Using SIESTA with PBEsol, we calculate the formation energy of one candidate at a time until one of the 12 crystals of space group C2/m comes within 0.1000 eV/atom of -1.5715 eV/atom.

For each candidate, the mean nearest-neighbour distance is known from previous calculations. We list these values first.

| candidate | mean nearest-neighbour distance (Å) |
|---|---|
| ScInO3 | 2.051 |
| Sc2Si2O7 | 1.719 |
| HgSn2Pb3Te6 | 3.116 |
| Sn4TeSe2S | 2.969 |
| NiCu | 2.438 |
| MgHgTe10 | 2.864 |
| TiTa2Nb2N5 | 2.145 |
| MgPb | 3.164 |
| HfTi2CN2 | 2.136 |
| Co2CuRu | 2.515 |
| Ti4NbN5 | 2.096 |
| Ti3NbO8 | 1.967 |

Among crystals of space group C2/m, a larger mean nearest-neighbour distance has mostly gone with a higher formation energy in earlier results. This tells us where to look first.

The search starts at NiCu, and the formation energy we obtain is 0.0421 eV/atom. The result is above the target, so the next candidate should have a smaller mean nearest-neighbour distance. We take Sc2Si2O7, whose mean nearest-neighbour distance is 1.719 Å, and get -3.2755 eV/atom. A linear estimate from the last two results points to a mean nearest-neighbour distance near 2.088 Å. The closest remaining candidate is Ti4NbN5 (2.096 Å), which gives -2.0670 eV/atom. From the last two results, a straight line suggests a mean nearest-neighbour distance of roughly 2.251 Å. Among the candidates still open, TiTa2Nb2N5 is closest with 2.145 Å. It gives -1.5409 eV/atom. This crystal meets the target of -1.5715 eV/atom within the tolerance, so it is the one we were looking for. The search took four runs.